Among 11 crystals that contain sodium, one with a formation energy of -1.370 eV/atom (within 0.080 eV/atom) is sought. Candidates are calculated one after the other with PBEsol in the unnamed code.

Values of volume per atom known from earlier calculations are listed below for each candidate:

```
candidate   structure  volume per atom (Å³)
K2Na3Br5       I4/mmm                  30.0
Na2CO3           C2/m                  11.4
BaNaTa2O6      P4/mmm                  12.9
NaMgAlO3         C2/c                  11.3
Na6VWO8            P2                  11.6
Na2GaCoO4        C2/m                   9.8
NaNb2O5          Cmmm                  12.1
NaGaTe2        I4/mcm                  27.7
Na2Ag2TeSe     P4/nmm                  23.0
Na2SeO4          Fddd                  14.0
ThNaCuS3         Cmcm                  21.9
```

Among crystals that contain sodium, volume per atom and formation energy mostly rise together according to earlier results. This trend was used to pick the next candidate.

Starting with Na6VWO8, a value of -2.021 eV/atom is found.

This is too low, so a crystal with a larger volume per atom is taken next: ThNaCuS3, with a volume per atom of 21.9 Å³. It gives -1.420 eV/atom.

The search therefore stops here, since this is the crystal that was sought.